BaO (rock salt): finding the pressure that gives the wanted entropy at 298 K

Our target is an entropy at 298 K of 36.1 J/(K·mol of atoms) for BaO (rock salt), within 0.1 J/(K·mol of atoms). We vary the pressure and calculate each setting with PBEsol in VASP. At present the workflow accepts just the settings 0, 1.5, 3 and 6 GPa.

We begin with a run at 0 GPa, which gives 36.8 J/(K·mol of atoms).

At the outermost setting the first run gives a value that is too high. The remaining candidates all lie on one side, and the next run, with 1.5 GPa, gives 36.1 J/(K·mol of atoms). This lies within the tolerance, and the search closes after two runs.